Pressure as a control on the band gap of KMg4As2P (P4/mmm)

The task was to find the pressure that brought the band gap of KMg4As2P (P4/mmm) to 1.46 eV, within 0.01 eV. Calculations were done with r2SCAN in VASP. The available runs covered 0, 1, 2, 3 and 4 GPa and no other settings.

We started at 0 GPa, which gave 1.54 eV. With the first run at one end of the range and its value too high, the remaining settings all lay on one side. We ran 2 GPa next and obtained 1.40 eV. From a straight line through the last two points, the target lay at about 1.1 GPa. The run at 1 GPa, the nearest setting, gave 1.47 eV. This was within the tolerance, and the search ended after three runs.